Task: pick out, from 11 crystals of space group R3m, one with a mean nearest-neighbour distance of 1.67 Å (within 0.04 Å). The mean nearest-neighbour distance comes from r2SCAN runs in the unnamed code, one crystal per run.

The mean atomic mass is already known for every candidate. It is listed below.

```
candidate,mean atomic mass (u)
Al3Ga4Sb7,86.6
HfNbCN,74.4
In4CdAs4O,88.7
HfMoC,95.5
Al2GaB2N5,21.5
Al3GaInP5,42.0
Ga3InSb4,101.4
CsKGe2I6,107.9
GdB3C3,32.2
MgGaInSe4,75.0
Zn5Te2Se2S,77.2
```

For crystals of space group R3m, earlier results link mean atomic mass and mean nearest-neighbour distance. Where the mean atomic mass is higher, the mean nearest-neighbour distance is mostly larger too. That steers the search. Start with Al3GaInP5. The calculated mean nearest-neighbour distance is 2.38 Å. A lower mean atomic mass should bring the value down. So we try Al2GaB2N5, at 21.5 u. The result is 1.70 Å. This is the crystal we were looking for.